This search aimed to find, among 13 crystals that contain silver, one whose elastic constant C11 came within 9.0 GPa of 118.6 GPa. Each candidate was calculated in turn with r2SCAN using the unnamed code. Values of the volume per atom for all candidates came from earlier calculations and are shown below.

```
candidate,structure,volume per atom (Å³)
AgPt,P4/mmm,16.2
Al2CoAg,Heusler,13.6
AlCuAg,P3m1,14.8
NiCu2Ag,I4/mmm,12.6
AgRh3,P4/mmm,14.6
LaAg3B2,P6/mmm,16.0
LiTaNbAgO6,R3,11.6
GaAgSe2,I-42d,24.9
TaAgPtRu,F-43m,15.7
ScAgS2,P3m1,20.9
AlAg,R-3m,16.4
Mg2GaAgSe4,I-42m,25.6
TiAgPtRu,F-43m,15.3
```

In selecting candidates, I relied on the trend found earlier for crystals that contain silver: those with a larger volume per atom mostly showed a lower elastic constant C11. The first candidate was TiAgPtRu, whose elastic constant C11 came out as 217.0 GPa. The value exceeded the target, and AlAg, whose volume per atom of 16.4 Å³ was larger, was calculated next. It gave 136.0 GPa. This was too high, so a crystal with a larger volume per atom was tried next: ScAgS2, with a volume per atom of 20.9 Å³. It gave 114.3 GPa. With this result the crystal being looked for had been found, after three runs.